Which of these 11 films that contain tungsten has a density of states near the Fermi level of 0.931 states/eV per atom, within 0.040 states/eV per atom? To find out, I calculate the density of states near the Fermi level for one candidate at a time with PBE in Quantum ESPRESSO 7.5. The table below lists the mean nearest-neighbour distance for each candidate, taken from earlier calculations.

```
candidate      crystal structure    film  mean nearest-neighbour distance (Å)
HfWN2(11-20)               P-6m2   7.3 Å                                2.085
W4Mo(010)                   Fmmm   6.8 Å                                2.691
ZrTiW2C4(010)               C2/m   7.8 Å                                2.099
WPb2(0001)                P6_222  10.2 Å                                2.884
NbW(100)                    Cmmm   9.7 Å                                2.719
WP(100)                     Pnma   5.8 Å                                2.442
GaW4S8(001)                F-43m   4.9 Å                                2.345
TiW(010)                    Cmmm  11.4 Å                                2.703
TiW4(0001)                  R-3m  13.8 Å                                2.649
W2Mo(100)                   C2/m   9.5 Å                                2.670
Pt3W(100)                 I4/mmm   3.9 Å                                2.604
```

Earlier results for films that contain tungsten show that those with a larger mean nearest-neighbour distance mostly have a higher density of states near the Fermi level, so I used that to guide the choice.

1. The first calculation, for HfWN2(11-20), gave 0.294 states/eV per atom.
2. That is too low, so the next candidate has a larger mean nearest-neighbour distance: Pt3W(100), with 2.604 Å. It gave 0.890 states/eV per atom.
3. A linear estimate from the last two results points to a mean nearest-neighbour distance of about 2.640 Å. I took TiW4(0001), the nearest of those left with 2.649 Å, and got 0.684 states/eV per atom.
4. With TiW4(0001), the result went the wrong way, which shows that the mean nearest-neighbour distance doesn't decide everything. I continued the search. Since the result is below the target, I moved to a larger mean nearest-neighbour distance and took WPb2(0001) (2.884 Å), which gave 0.911 states/eV per atom.

That matches the target of 0.931 states/eV per atom within the tolerance, so this is the crystal I was looking for. It took four runs to find it.